## Selection by Debye temperature within a set of crystals that contain sodium

Using MACE-MPA-0 in MACE, we calculated the Debye temperature for one candidate at a time in order to find which of 17 crystals that contain sodium reaches 111.5 K within 20.0 K. The table below gives the mean nearest-neighbour distance of every candidate as known from previous calculations.

| candidate | mean nearest-neighbour distance (Å) |
|---|---|
| NaLiTa2O6 (Cmmm) | 2.09 |
| Na3AsH6O7 (R3) | 1.46 |
| NaLaZr2O6 (P4/mmm) | 2.24 |
| NaBi2 (cubic Laves) | 3.50 |
| Na2PtH4 (I4/mmm) | 1.91 |
| Na4PbO3 (Cc) | 2.24 |
| Na3Bi2PS6 (P-3m1) | 2.79 |
| NaNdBiI (P4/mmm) | 3.24 |
| NaLi7B4O10 (P1) | 1.61 |
| KNaTaNbO6 (Pmmm) | 2.17 |
| NaLiNb2O6 (Cmmm) | 2.10 |
| Na3TaH6O7 (R3) | 1.48 |
| NaLiFe4O6 (P-3m1) | 2.11 |
| Na2NbBiO6 (R3) | 2.10 |
| Rb2NaTi2AgO6 (C2) | 2.11 |
| NaNbO3 (R3c) | 2.02 |
| Na2Li4MnCl8 (I4/mmm) | 2.62 |

The selection relied on a trend seen in earlier results for crystals that contain sodium, in which a larger mean nearest-neighbour distance usually accompanies a lower Debye temperature.

NaLiFe4O6 was calculated first, with a Debye temperature of 481.4 K.

With the result above the target, the search moved to NaBi2, whose mean nearest-neighbour distance is larger at 3.50 Å, and obtained 103.7 K.

As the value lies within the tolerance, this is the crystal sought, found after two runs.